At which strain along [1-100] under uniaxial stress does Fe3Se2S (P-6m2) reach a density of 6.533 g/cm³, within 0.007 g/cm³? This is determined by calculations with PBE in VASP 6.6.1. Calculations are available only at -2.4, -1.6, -0.8 and 0 %.

Run 1: 0 %, result 6.504 g/cm³.
The current value is too low. Since stretching a crystal usually lowers its density, the next setting is −0.8 %, which gives 6.535 g/cm³.
This is within the tolerance, and the search ends.
An exact value of 6.533 g/cm³ corresponds, by interpolation, to about −0.748 %.